At which biaxial strain in the (001) plane does the density of YTaO4 (P2/c) reach 7.264 g/cm³, within 0.010 g/cm³? This is determined here through MACE-MPA-0 calculations in MACE 0.3.16. The admissible settings are limited to -0.8, 0, +0.8 and +1.6 %.

The run at -0.8 % returns 7.335 g/cm³. At this stage the result is too high. It is known that stretching a crystal usually lowers its density. The search therefore moves to +0.8 %, where the value is 7.181 g/cm³. A straight line through the last two runs reaches the target at about -0.06 %. The nearest available setting, 0 %, gives 7.258 g/cm³. This lies within the tolerance, and the search ends here.